Here the strain along [001] under uniaxial stress serves as the setting to be tuned. The goal is a volume per atom of 22.037 Å³ for AlGa3As2P2 (Cm), within 0.020 Å³, as calculated with PBE in the unnamed plane-wave code. Only the settings -1.5, -0.75, 0, +0.75 and +1.5 % are accessible in the calculations.

Starting at 0 %, the calculation returns 22.210 Å³.

It is known that stretching a crystal usually gives it more volume. With the current value too high, this fixes the side on which the next setting lies. The run at -1.5 % gave 22.027 Å³.

With this result, the target of 22.037 Å³ is met within the tolerance. The search is complete.